Among 11 crystals that contain tin, one with an elastic constant C12 of 65.85 GPa is sought, within 3.00 GPa. The candidates are calculated one by one with PBE in the unnamed code. Earlier calculations give the volume per atom for every candidate. They are listed here.

| candidate | volume per atom (Å³) |
|---|---|
| Mg2SiSnN4 (I-4) | 12.5 |
| PdPtSn2 (P-3m1) | 20.8 |
| Mg2HfSnO6 (R3) | 11.6 |
| Si3SnC2 (P3m1) | 16.0 |
| SrSn3Te4 (Pm-3m) | 34.3 |
| ZrSnTe (P4/nmm) | 24.7 |
| Mg3SnO (Pm-3m) | 16.9 |
| GeSnN2 (R-3m) | 13.3 |
| Zr2GeSnO8 (I-42m) | 11.3 |
| Zr3Sn3N8 (P-6) | 17.4 |
| Si3Ge3Sn2 (P3m1) | 25.3 |

Among crystals that contain tin, a larger volume per atom usually goes with a lower elastic constant C12. The search uses this to pick the next candidate.

Candidate one is PdPtSn2. Its calculated elastic constant C12 is 105.74 GPa.

The result is above the target. The next candidate should have a larger volume per atom. That is Si3Ge3Sn2, at 25.3 Å³, which gives 38.55 GPa.

From a straight line through the last two results, the volume per atom should be about 23.5 Å³. ZrSnTe, with 24.7 Å³, is the nearest one left. It gives 66.59 GPa.

The search is complete after three runs. This crystal meets the target.